## Which share of I replaced by Cl gives CsSnI3 (cubic perovskite) the wanted band gap

Using HSE06 in VASP 6.6.1, I searched for the share of I replaced by Cl at which CsSnI3 (cubic perovskite) has a band gap of 0.958 eV, to within 0.030 eV. Before these calculations I relaxed the structures with r2SCAN. The available runs cover 0, 33.3, 66.7 and 100 % and nothing in between.

At 100 % the result is 1.511 eV.

My first run used a setting at one end of the available range, and the value came out too high. That left only the settings on one side. I ran 66.7 % next, and it gave 0.976 eV. This lies close enough to the target of 0.958 eV, and I stopped after two runs.